# A target bulk modulus among crystals of space group R3m

Among 12 crystals of space group R3m, we search for one with a bulk modulus of 50 GPa within 3 GPa, calculating each candidate separately with PBEsol in VASP 6.6.1.

For each candidate, the mean nearest-neighbour distance was already available from earlier calculations:

```
candidate    mean nearest-neighbour distance (Å)
Al3GaSb3As                                 2.560
InAsO3                                     1.875
AlIn4As5                                   2.579
Al4GaSb2As3                                2.510
AlBBiAs                                    2.249
In2CS                                      2.269
TiMoN                                      2.068
In4As3P                                    2.602
CdGeN2                                     1.925
GeSe                                       2.667
Be3CdSe3S                                  2.237
Cd5Te4Se                                   2.757
```

Earlier results for crystals of space group R3m show that those with a larger mean nearest-neighbour distance mostly have a lower bulk modulus. This was used to guide the choice of the next candidate.

In2CS is calculated first, with a result of 75 GPa.

Since the value is too high, the next candidate is Al4GaSb2As3, with a larger mean nearest-neighbour distance of 2.510 Å. Its result is 62 GPa.

From a straight line through the last two results, the target should lie at a mean nearest-neighbour distance of about 2.732 Å. Cd5Te4Se, at 2.757 Å, is the nearest of those left and gives 45 GPa.

The last two results give a linear estimate of about 2.684 Å for the mean nearest-neighbour distance. Among the candidates left, GeSe is closest with 2.667 Å, and its result is 50 GPa.

This crystal meets the target within the tolerance, which ended the search after four runs.